### Screening of films with (111) faces that contain iron for a given net spin moment per atom

Among 10 films with (111) faces that contain iron, one with a net spin moment per atom of 1.80 μB (tolerance 0.04 μB) is sought. Candidates are calculated one by one using PBE in FLEUR MaX-R8.1. The geometries were taken from a previous relaxation with PBEsol. Starting point: density of states near the Fermi level per candidate, from earlier calculations.

| candidate | crystal structure | film | DOS within 0.2 eV of the Fermi level (states/eV per atom) |
|---|---|---|---|
| Fe3Ge(111) | Cu3Au type | 4.2 Å | 1.065 |
| AlFe3(111) | Cu3Au type | 4.2 Å | 1.109 |
| Fe3Ni(111) | – | 8 Å, Fe at the surface | 1.233 |
| Fe3Ni3Ge2(111) | – | 8 Å, Ni at the surface | 1.073 |
| Fe2Au3(111) | – | 12 Å, Fe at the surface | 1.019 |
| Fe2Co3Si4(111) | – | 9 Å, Fe at the surface | 0.365 |
| Fe3Os3Ge2(111) | – | 8 Å, Os at the surface | 1.142 |
| FeNi3(111) | – | 8 Å, Ni at the surface | 0.804 |
| Fe2Ni3Pt3(111) | – | 8 Å, Pt at the surface | 0.746 |
| Fe3Pt3Ge2(111) | – | 8 Å, Pt at the surface | 0.648 |

For films with (111) faces that contain iron, earlier results link a higher density of states near the Fermi level to a mostly larger net spin moment per atom. The next candidate is chosen on that basis.

Run 1: Fe3Ni(111), 2.01 μB. Above target. The next candidate, AlFe3(111), has a lower density of states near the Fermi level of 1.109 states/eV per atom and returns 1.78 μB. This crystal meets the target, and no further candidates need to be checked.